### Search over strain along [0001] under uniaxial stress for a target density of Ga2PN (P3m1)

The aim is a density of 4.96 g/cm³ for Ga2PN (P3m1), within 0.01 g/cm³, and the strain along [0001] under uniaxial stress needed for it is determined by calculation (PBEsol, the unnamed code). Calculations can be carried out only at the following settings: -1.2, 0, +1.2 and +2.4 %.

A first run was made at 0 %, giving 4.93 g/cm³. With the value so far being too low, the search is moved towards −1.2 %, because stretching a crystal usually lowers its density. This run gives 4.96 g/cm³. This agrees with the target of 4.96 g/cm³ within the tolerance. The search is therefore completed, after two runs.